**Finding the strain along [100] under uniaxial stress that gives In3Cu4Sn (Pmm2) a chosen volume per atom**

For In3Cu4Sn (Pmm2), what strain along [100] under uniaxial stress gives a volume per atom of 18.33 Å³ within 0.01 Å³? Calculations with PET-OMat-S, done in UPET, will tell us. The available settings are -2, -1, 0, +1 and +2 %. Any answer therefore has to be one of these values.

The first run, at −2 %, gives 18.10 Å³. The result so far is too low. Since stretching a crystal usually gives it more volume, the next setting should lie on the side that corrects this, so we ran −1 %, which gave 18.17 Å³. A linear estimate from the last two runs puts the target at roughly +1.3 %. The nearest setting available is +1 %, and the run there yields 18.33 Å³. The value is within the tolerance, which completes the search after three runs.